Target: a formation energy of −1.2053 eV/atom, within 0.0800 eV/atom. The candidates are 11 crystals that contain zirconium. Their formation energy is calculated one by one with PBEsol in Quantum ESPRESSO.

Each candidate already has a calculated mean nearest-neighbour distance. The values are as follows.

```
candidate   structure  mean nearest-neighbour distance (Å)
Li2ZrNiS4        P2/m                                2.374
Zr2Cu3Ag         P3m1                                2.686
Zr2AlB6          R-3m                                2.003
BaSrZrPbO6      F-43m                                2.251
ZrHf5N6          C2/m                                2.234
MgZrAlIr        F-43m                                2.768
ZrCoNiSi2       I-4m2                                2.363
NaLiZrMoO6         R3                                1.966
ZrHfC2           C2/m                                2.314
ZrAgGe2        P4/nmm                                2.744
Zr2CN          P4/mmm                                2.305
```

Among crystals that contain zirconium, a larger mean nearest-neighbour distance mostly goes with a higher formation energy. Earlier results show this. The choice of candidate follows from it.

The first candidate is ZrHf5N6. Its formation energy comes out at −1.9613 eV/atom. This lies below the target. The search moves to a larger mean nearest-neighbour distance. The candidate is Li2ZrNiS4 (2.374 Å), and it gives −1.1666 eV/atom. The match is found. The search ends here, after two runs.